Among 8 crystals that contain lead, which one has a longitudinal speed of sound of 4.57 km/s to within 0.06 km/s? I find out by calculating candidates one by one with PBEsol, in the unnamed plane-wave code.

I list the candidates with their mean atomic mass, which is known in advance.

| candidate | structure | mean atomic mass (u) |
|---|---|---|
| ScVPb2O6 | Amm2 | 61 |
| Si5PbN8 | R-3m | 33 |
| CdCu2PbTeS3 | Cm | 84 |
| WPbS4 | I4_1/a | 87 |
| Zn2GePbP4 | I-4 | 67 |
| ScNbPb2O6 | Amm2 | 65 |
| Pb3Se2S | Immm | 135 |
| ScTaPb2O6 | Amm2 | 74 |

The choice is guided by a trend seen earlier for crystals that contain lead. Where the mean atomic mass is higher, the longitudinal speed of sound is mostly lower.

A first calculation, for Pb3Se2S, gives a longitudinal speed of sound of 3.44 km/s. The value falls short of the target. Next comes CdCu2PbTeS3, with a lower mean atomic mass of 84 u, and it gives 3.81 km/s. To bring the value up I take ScTaPb2O6, whose mean atomic mass of 74 u is lower. It yields 4.60 km/s. This crystal fits 4.57 km/s, and it ends the search after three runs.